## Selecting a crystal from the crystals of space group Pnnm by its band gap on the k-point mesh

We sought which of 11 crystals of space group Pnnm has a band gap on the k-point mesh of 1.3 eV, within 0.1 eV, calculating the band gap on the k-point mesh one candidate at a time with PBE+U in VASP 6.6.1. Gaps under 0.1 eV are given as zero.

Earlier calculations provide the volume per atom for every candidate, as summarized below.

```
candidate     volume per atom (Å³)
Gd3Pt8Sn3                    20.25
K3VB2O6                      13.35
Sr2EuCu8Pb3                  21.37
Rb3GdB2O6                    16.52
K3MnB2O6                     16.00
Rb2Co6O7                     13.88
Al2Ni3O6                     10.94
Li2Gd3Au7Sn2                 21.26
Rb2Fe6O7                     14.62
Rb2Ni6O7                     12.98
Fe2Co3O6                     11.78
```

Since earlier results for crystals of space group Pnnm show that a larger volume per atom mostly goes with a smaller band gap on the k-point mesh, the candidates are chosen with this in mind.

A first calculation for K3VB2O6 gives 1.7 eV. As the result is too high, Rb2Fe6O7 was taken next because of its larger volume per atom, 14.62 Å³, and it gives 1.5 eV. On a linear estimate, the target should be met at a volume per atom near 15.89 Å³. K3MnB2O6, with a volume per atom of 16.00 Å³, is the nearest of the remaining crystals and gives 1.4 eV. With this result, the search has found the crystal it was looking for, after three runs.